## Finding the pressure that gives Ba2Na2H3F3 (P-4m2) a chosen lattice parameter a

For Ba2Na2H3F3 (P-4m2), the question is which pressure gives a lattice parameter a of 3.94 Å within 0.01 Å. It is answered with PBEsol+D3(BJ) calculations, run in SIESTA 5.4.2. Runs are possible at 0, 3, 6 and 12 GPa, and not at any setting in between.

A first run is made at 0 GPa. It gives 4.15 Å. It is known that pressure usually shortens the lattice parameters. As the value obtained so far is too high, the search moves to 3 GPa, and the result there is 4.08 Å.

That step was in the right direction but too small, and the next run is at 6 GPa. It yields 4.03 Å. A linear estimate from the last two results places the target near 11.4 GPa, so the next run is at 12 GPa, the closest setting. It gives 3.94 Å. This is close enough to the target to fall within the tolerance, and the search finishes with four runs.